To find the biaxial strain in the (110) plane at which BaF2 (fluorite) has a band gap of 6.75 eV (within 0.01 eV), I did a series of PBE runs with SIESTA. The set-up only allows runs at -3, -2, -1 and 0 %, so I can't check any intermediate values.

A first calculation at 0 % came out at 6.68 eV.

The first run used a setting at one end of the range, and its result was too low. That leaves only the settings on one side, so I tried -1 % next, which gave 6.72 eV.

Drawing a straight line through the last two results gives about -1.8 % for the target. The closest setting I could use was -2 %, and there the result was 6.75 eV.

That falls within the tolerance, so no further runs were needed.

I've listed every run below in the order it was carried out.

```
strain (%),band gap (eV)
0,6.68
-1,6.72
-2,6.75
```